Screening crystals of space group P2_13 for a wanted value of the Debye temperature

Target: a Debye temperature of 519.17 K, within 10.00 K, among 14 crystals of space group P2_13. Method: PET-OMAD-S in UPET, one candidate per run. Before the search starts, the mean nearest-neighbour distance of the candidates is already available from earlier calculations. The values are collected here.

```
candidate  mean nearest-neighbour distance (Å)
AlCo                                     2.361
AlPd                                     2.554
PtAsN                                    1.990
IrSbS                                    2.459
HfSO                                     2.227
IrSbSe                                   2.557
NiBiSe                                   2.508
GaPd                                     2.540
TiSO                                     2.112
PdAsSe                                   2.475
CoSi                                     2.297
PdBiSe                                   2.639
IrSbTe                                   2.651
NiSbS                                    2.399
```

Earlier results for crystals of space group P2_13 show that those with a larger mean nearest-neighbour distance mostly have a lower Debye temperature. This guides the choice of the next candidate.

1. Candidate 1 is IrSbTe, giving 308.06 K.
2. Because the last result falls short of the target, CoSi is taken next for its smaller mean nearest-neighbour distance of 2.297 Å. Its result is 632.53 K.
3. Assuming a linear relation through the last two results, the target corresponds to a mean nearest-neighbour distance of about 2.421 Å. The remaining candidate closest to this is NiSbS, with a mean nearest-neighbour distance of 2.399 Å, and it yields 373.34 K.
4. From the last two points, a straight line suggests a mean nearest-neighbour distance of about 2.342 Å. Among those left, AlCo is closest at 2.361 Å. Its result is 521.70 K.

That is within the tolerance, so this is the crystal the search was meant to find.